Which biaxial strain in the (0001) plane gives SiSnC2 (P6_3mc) a maximum zone-centre phonon frequency without LO shift of 906.7 cm⁻¹, allowing 1.0 cm⁻¹? The answer comes from calculations with PET-OMAD-S+D3(BJ), run in UPET 0.3.1. Runs can only be done at -2.4, -1.6, -0.8 and 0 %. Nothing in between is available.

At 0 %, the first calculation yields 879.5 cm⁻¹. Run 1 was at an end of the available range. The value was too low. The search continues on the one remaining side. Setting -0.8 % gives 887.9 cm⁻¹. A straight line through the two latest runs crosses the target at about -2.59 %. The run at -2.4 %, nearest to this, gives 907.1 cm⁻¹. The target of 906.7 cm⁻¹ is met within the tolerance, and the search finishes after three runs.